### Screening crystals of space group C2/m for a given Young's modulus

Target: a Young's modulus of 61.7 GPa, within 2.0 GPa. Candidates: 8 crystals of space group C2/m. Each is calculated in turn with PET-OMat-S+D3(BJ) in UPET.

Known volume per atom, taken from earlier calculations, per candidate:

```
candidate     volume per atom (Å³)
Ag2BiPS4                     19.19
NbBiI8                       38.95
ZrHfSn2Se4S4                 23.78
NbBiCl8                      28.42
TiSn2S6                      21.29
GeSn2Se6                     24.26
NbBiBr8                      32.51
BiSbTe2S                     29.92
```

For crystals of space group C2/m, earlier results indicate that the Young's modulus is mostly lower where the volume per atom is larger. The search uses this to decide which candidate to try. Run 1 is ZrHfSn2Se4S4. Its Young's modulus comes out as 53.6 GPa. This is too low. The next candidate is TiSn2S6, whose volume per atom is smaller, at 21.29 Å³. It gives 58.7 GPa. The last two results, joined by a straight line, point to a volume per atom of about 19.83 Å³. Ag2BiPS4, at 19.19 Å³, is the closest left. It gives 61.2 GPa. This is the crystal searched for. The search ends.